Out of 10 crystals of three elements, we want one whose electronic permittivity comes to 5.800, with a tolerance of 0.200. The electronic permittivity is computed with PBEsol+D3(BJ) in the unnamed code, one candidate after another. The table below lists the minimum direct gap of each candidate, taken from earlier calculations.

```
candidate          minimum direct gap (eV)
AlAuS2 (P6_3/mmc)                     1.59
Mg2SiO4 (spinel)                      5.13
Mg2TiO4 (spinel)                      4.61
AlAgO2 (P6_3/mmc)                     2.71
AlCuO2 (P6_3/mmc)                     2.46
Mg2ZnO3 (P-3m1)                       3.32
AlCuS2 (P6_3/mmc)                     1.47
Mg2SnO4 (spinel)                      2.10
KNbO3 (P4mm)                          2.43
WMoS4 (P-6m2)                         1.66
```

Within crystals of three elements, earlier results link the two properties. Crystals with a larger minimum direct gap mostly have a lower electronic permittivity, and we pick the next candidate with this in mind.

1. We start with Mg2ZnO3, which gives 3.751.
2. The value is below the target, so we go to a smaller minimum direct gap. AlCuO2, with 2.46 eV, gives 5.798.

That matches the target within the tolerance, and the search ends with this crystal.